So, for HgPt2Se3 (P-3m1), we're looking for the share of Pt replaced by Au where the density of states near the Fermi level comes out at 0.167 states/eV per atom, within 0.005 states/eV per atom. Each run is an r2SCAN calculation in VASP. The runs available to us cover 0, 8.33, 12.5 and 25 %, and nothing in between.

Starting with 25 %, the result is 0.273 states/eV per atom. Look at where we started: an end of the range, and the value was already too high. Only one direction is left, so we go to 12.5 %, which gives 0.211 states/eV per atom. From a linear estimate based on the last two runs, the target should be near 3.6 %, so the next run is at 0 %, the nearest available, giving 0.166 states/eV per atom. That is within the tolerance, so we stop.

Below is every run from the steps above, kept in the order they happened.

| share replaced (%) | DOS within 0.4 eV of the Fermi level (states/eV per atom) |
|---|---|
| 25 | 0.273 |
| 12.5 | 0.211 |
| 0 | 0.166 |